The aim is to find which of 11 crystals with the half-Heusler structure has an elastic constant C44 of 24 GPa within 3 GPa. Calculations with PBEsol in the unnamed code treat the candidates one after the other.

Earlier calculations provide the formation energy of each candidate, listed in the following table.

| candidate | formation energy (eV/atom) |
|---|---|
| HfNiSi | -0.84 |
| TiPtGe | -0.90 |
| CoPtSi | -0.57 |
| HfRhP | -1.02 |
| CuAgPt | 0.30 |
| InCuSn | -0.03 |
| VRuSi | -0.25 |
| PtIrSi | -0.69 |
| InAuSn | -0.21 |
| InNiSb | -0.18 |
| ZnGaAu | -0.20 |

The choice of candidates follows a trend seen in earlier results for crystals with the half-Heusler structure. In these, a higher formation energy usually comes with a lower elastic constant C44. Our first calculation, for InNiSb, gives 33 GPa. The value exceeds the target. We therefore choose InCuSn, whose formation energy is higher at -0.03 eV/atom, and obtain 22 GPa. This crystal fulfils the criterion, which concludes the search.